## Finding the biaxial strain in the (100) plane that gives LuAgS2 (I4_1/amd) a wanted strain normal to the plane

Our aim is to tune the biaxial strain in the (100) plane until the strain normal to the plane of LuAgS2 (I4_1/amd) equals -1.23 % within 0.10 %, with every step computed using PET-OMat-S in UPET. In answering it, we can draw only on calculations at -1.6, -0.8, +0.8 and +1.6 %, the settings at which runs are possible.

Starting at -0.8 %, we obtain 0.53 %. The result up to this point is too high. It is known that a crystal that is stretched in a plane usually gets thinner across it, so the setting has to be shifted accordingly, and with +1.6 % the calculation gives -1.29 %. This meets the target of -1.23 % within the tolerance, and so the search is finished. An interpolation between the runs places the setting for exactly -1.23 % at about +1.521 %.